We want to find the biaxial strain in the (0001) plane at which SnSeS (P3m1) has a band gap of 0.70 eV, to within 0.01 eV. The calculations are done with PBE+D3 in SIESTA. For this question, only the settings -1.6, -0.8, 0, +0.8 and +1.6 % are open to us in the runs.

We start at 0 % and obtain 0.59 eV. The value is below the target. A single run does not show the direction, so we try +1.6 % next and obtain 0.40 eV. A straight line through the last two runs reaches the target at about −0.93 %. The nearest available setting is −0.8 %, which gives 0.70 eV. Since this value is within the tolerance, we stop here, after three runs.